We had 15 crystals that contain cadmium and wanted one with a band gap of 0.417 eV, give or take 0.080 eV. Each candidate took its own r2SCAN calculation in VASP, one after the other.

Earlier calculations had already given us the mean nearest-neighbour distance of all the candidates. They are listed here.

```
candidate	structure	mean nearest-neighbour distance (Å)
Zn2CdS3	P3m1	2.36
HfCdCu2O4	I4mm	2.06
Cd2Pb2TeSeS2	Amm2	2.70
CdPt3	Cu3Au type	2.84
Cd4SiSnO8	F-43m	1.94
Cd3Te2Se	C2/m	2.92
BaCdF4	R-3m	2.40
Cd3Ni	Cu3Au type	2.92
TiCd	P4/nmm	2.86
MgCd2HgSe4	Cm	2.62
ZnCd3SeS3	R3m	2.44
TaCd3	Cu3Au type	3.01
HgCdTe2	Cm	2.84
CdPb3Te2SeS	P1	3.03
MgIn4CdTe8	F-43m	2.88
```

For crystals that contain cadmium, earlier results suggested that when the mean nearest-neighbour distance was larger, the band gap was mostly smaller. That steered the choice.

We started with Cd2Pb2TeSeS2, which gave 1.047 eV.

Since the result was above the target, we moved to a larger mean nearest-neighbour distance and took MgIn4CdTe8 (2.88 Å), which gave 0.458 eV.

So this was the crystal we had been looking for.